**WS2 (single layer): choosing the biaxial strain in its plane to reach a given electron affinity**

To find the biaxial strain in its plane that gives WS2 (single layer) an electron affinity of 4.02 eV within 0.04 eV, I ran a series of PBE calculations with SIESTA. I could run the calculations only at the following settings: 0, +1.2, +2.4 and +4.8 %.

The starting point was 0 %, where the value came out as 3.78 eV. Since the first result, taken at the outermost setting, was too low, only one direction was left to explore. The next run used +1.2 % and returned 4.00 eV. With this value inside the tolerance, I ended the search, having made two runs.